# Search over biaxial strain in the (001) plane for the target density of ReO3 (ReO3 type)

At which biaxial strain in the (001) plane does the density of ReO3 (ReO3 type) reach 7.11 g/cm³, within 0.03 g/cm³? We answer this with PBEsol calculations in VASP. We can run calculations only at -2.4, -1.2, 0, +1.2 and +2.4 %.

At -2.4 %, the first calculation yields 7.60 g/cm³. The value so far is too high. Since stretching a crystal usually lowers its density, the search moves to -1.2 %, which gives 7.43 g/cm³. From a linear estimate on the last two points, the target lies at about +1.1 %. The run at the nearest setting, +1.2 %, gives 7.12 g/cm³. That is within the tolerance, which ends the search after three runs.